Among 8 crystals of space group Cmmm that contain tungsten, we look for a mean nearest-neighbour distance of 2.88 Å, give or take 0.03 Å. The candidates are calculated one after another using PBE in CP2K 2026.2.

The table below gives the known mean atomic mass of each candidate.

| candidate | mean atomic mass (u) |
|---|---|
| ZrW | 138 |
| W2MoS3O6 | 55 |
| TaW | 182 |
| NbWSe4 | 99 |
| NbWS4 | 67 |
| CrW | 118 |
| NbWO4 | 57 |
| CrW2O9 | 47 |

Earlier results for crystals of space group Cmmm that contain tungsten show that those with a higher mean atomic mass mostly have a larger mean nearest-neighbour distance. We use this to guide the choice.

For NbWS4, the first candidate, we obtain 2.40 Å. The value falls short, so we look for a higher mean atomic mass. CrW has 118 u and gives 2.60 Å. We need to go up, so we try a higher mean atomic mass: ZrW at 138 u, which gives 2.89 Å. This crystal is the one we were looking for, and the search stops here.